Runs with PET-OMat-S+D3(BJ) in UPET 0.3.1 are used to find the pressure at which SiO2 (C2) reaches a volume per atom of 12.646 Å³. A deviation of up to 0.200 Å³ is accepted. The runs are limited to 0, 2.5, 5 and 10 GPa.

First run: at 0 GPa, the value is 17.180 Å³.

So far the result is too high. Since pressure lowers the volume per atom, the next run uses 5 GPa. The result is 15.322 Å³.

Drawing a straight line through the last two results gives about 12.2 GPa. The nearest setting we can use is 10 GPa. There the value is 12.718 Å³.

The result lies within the tolerance. No further runs are needed.